At which pressure does AlGaO3 (R-3) attain a band gap of 4.244 eV, within a tolerance of 0.010 eV? Calculations with PBEsol in Quantum ESPRESSO are used to answer this. The set of admissible settings is restricted to 0, 1.5, 3 and 4.5 GPa.

The search begins at 0 GPa, where the result is 4.037 eV. At the extreme setting used first, the computed value is too low. The remaining settings lie on a single side, and 1.5 GPa is taken next. It gives 4.107 eV. The straight line through the two latest results crosses the target at about 4.4 GPa. Accordingly, the next run is made at 4.5 GPa, the closest available setting. It gives 4.243 eV. As this lies within the tolerance, the search terminates here.

A complete record of the runs described above, in the order of execution, is given below.

| pressure (GPa) | band gap (eV) |
|---|---|
| 0 | 4.037 |
| 1.5 | 4.107 |
| 4.5 | 4.243 |